Picking one of the crystals of space group P-62c to match a lattice parameter a

Among 11 crystals of space group P-62c, I searched for a lattice parameter a of 5.7507 Å within 0.0500 Å, running PET-OMat-S in UPET 0.3.1 for one candidate at a time.

Mean atomic mass is available for all candidates beforehand:

| candidate | mean atomic mass (u) |
|---|---|
| Zr6SiSnB | 78.3 |
| V2WC3 | 53.6 |
| Ta2NbC3 | 81.8 |
| TaNbWC3 | 82.3 |
| Mo3As2P | 78.1 |
| TaV2C3 | 53.1 |
| Ta2NbN3 | 82.8 |
| NbVCrN3 | 39.6 |
| Mo3AsP2 | 70.8 |
| Ta2NbP3 | 91.3 |
| TiTaNbN3 | 60.6 |

For crystals of space group P-62c, previous results show a trend: higher mean atomic mass, mostly larger lattice parameter a. The choice of candidates follows it.

I started with TiTaNbN3. Result: 5.2021 Å.

The result is too low. Mo3AsP2, whose mean atomic mass is 70.8 u and so higher, gives 5.6769 Å.

From a straight-line estimate the target should lie at a mean atomic mass of about 72.4 u. Next is Mo3As2P (78.1 u), giving 5.7374 Å.

That is close enough to 5.7507 Å to be within the tolerance, so this crystal is the one sought.